The aim is to find which of 16 crystals of space group C2/m that contain oxygen has a minimum direct gap of 1.8 eV, within 0.2 eV. The minimum direct gap is calculated with r2SCAN in the unnamed plane-wave code, one candidate at a time.

For all candidates, the mean atomic mass is available in advance, as shown below.

<table>
<tr><th>candidate</th><th>mean atomic mass (u)</th></tr>
<tr><td>MgV2O6</td><td>24.69</td></tr>
<tr><td>Zn3SnO4</td><td>47.36</td></tr>
<tr><td>Y2ScAu3O6</td><td>75.81</td></tr>
<tr><td>Cs2CuAgO2</td><td>78.21</td></tr>
<tr><td>Zn2Sn5O7</td><td>59.74</td></tr>
<tr><td>MgNb2O6</td><td>34.01</td></tr>
<tr><td>NaAu7O4</td><td>122.15</td></tr>
<tr><td>MgTa2O6</td><td>53.58</td></tr>
<tr><td>Sr2Sb2S3O2</td><td>60.77</td></tr>
<tr><td>LuGaO3</td><td>58.54</td></tr>
<tr><td>Mg2ZnCdO4</td><td>36.30</td></tr>
<tr><td>LuNbO4</td><td>55.31</td></tr>
<tr><td>MgSiO3</td><td>20.08</td></tr>
<tr><td>Lu2Si2O7</td><td>47.10</td></tr>
<tr><td>V2Cd2O7</td><td>39.88</td></tr>
<tr><td>Zr2N2O</td><td>45.29</td></tr>
</table>

Earlier results for crystals of space group C2/m that contain oxygen indicate that the mean atomic mass and the minimum direct gap mostly move in opposite directions. Candidates with a higher mean atomic mass are therefore expected to have a smaller minimum direct gap. The first calculation is made for Lu2Si2O7 and yields 5.3 eV. This is too high, so the next candidate should have a higher mean atomic mass: NaAu7O4, with 122.15 u. It gives 0.9 eV. The result lies below the target, so the search turns to Cs2CuAgO2, whose mean atomic mass of 78.21 u is lower. Its calculated value is 1.5 eV. From the last two results, a linear estimate puts the target at a mean atomic mass of about 56.24 u. The best match among the remaining candidates is LuNbO4, with 55.31 u. It gives 4.0 eV. A linear estimate from the last two results suggests a mean atomic mass of roughly 75.46 u. The closest remaining candidate is Y2ScAu3O6 (75.81 u), which yields 2.8 eV. The interval from 75.81 u to 78.21 u is where, according to the results and the guiding rule, the mean atomic mass of the wanted crystal should lie. None of the candidates not yet computed falls inside it, and the search therefore ended without a result. Its closest approach was Cs2CuAgO2, at 1.5 eV.